We ask what share of Ge replaced by Sn brings the band gap of GeS2 (I-42d) to 2.58 eV, allowing a deviation of 0.02 eV. The answer is sought through calculations with r2SCAN in the unnamed code. It should be kept in mind that the available settings are restricted to 0, 25, 50, 75 and 100 %, and no calculation can be performed between or beyond them.

The search opens with a run at 75 %, which gives 2.45 eV.

This is too low, and since a single run does not show which way to go, a second run is made at 50 %. It gives 2.59 eV.

The result falls within the tolerance of the target, and the search is complete after two runs.

An interpolation between the runs places the point of exactly 2.58 eV at about 51.8 %.